Sought: the thickness of a film with (11-20) faces that gives BeCdTeSe (P3m1) an electron affinity of 3.78 eV, within 0.01 eV. All runs were made with PBE+D3(BJ) in SIESTA. The crystal structures had been relaxed with PBE before these calculations. No settings other than 6.2, 8.3, 10.4 and 12.5 Å were considered in the calculations.

First, a run at 8.3 Å is performed, giving 3.67 eV. This is too low, and the direction cannot be told from one run, so a second run is made at 12.5 Å, giving 3.78 eV. This value lies within the tolerance, so the search was concluded after two runs.